Search across crystals that contain boron for a given band gap

Among 12 crystals that contain boron, we look for one whose band gap lies within 0.200 eV of 4.241 eV. The calculations use GPAW at the HSE06@PBE level, one candidate at a time. Structural relaxation was carried out separately, using r2SCAN, before the properties were calculated.

The table below gives the known mean atomic mass of every candidate.

```
candidate	mean atomic mass (u)
Al4GaB3P8 (Cm)	28.6
NaBH4 (Cmcm)	6.3
BN (wurtzite)	12.4
BAs (zinc blende)	42.9
Ga2InBN4 (P3m1)	40.1
AlInB2N4 (Pm)	27.4
LaB2ClO4 (P-1)	32.5
BPO4 (I-4)	17.6
La2B4BrClO8 (P1)	35.3
GaB2N3 (Imm2)	22.2
Ga7BP8 (Pm)	46.7
K2InBO4 (F-43m)	33.5
```

Earlier results for crystals that contain boron show that those with a higher mean atomic mass mostly have a smaller band gap, and this guides the choice of the next candidate. First, Al4GaB3P8 is calculated, giving 1.491 eV. Too low. The next choice is BPO4, whose mean atomic mass of 17.6 u is lower, and it yields 9.571 eV. Drawing a straight line through the two most recent results points to a mean atomic mass near 24.9 u. We therefore try AlInB2N4 (27.4 u) and obtain 2.169 eV. A linear estimate from the last two results suggests a mean atomic mass of roughly 24.7 u. The nearest remaining candidate is GaB2N3, at 22.2 u, which yields 4.226 eV. As this falls within the tolerance, the search ends with this crystal after four runs.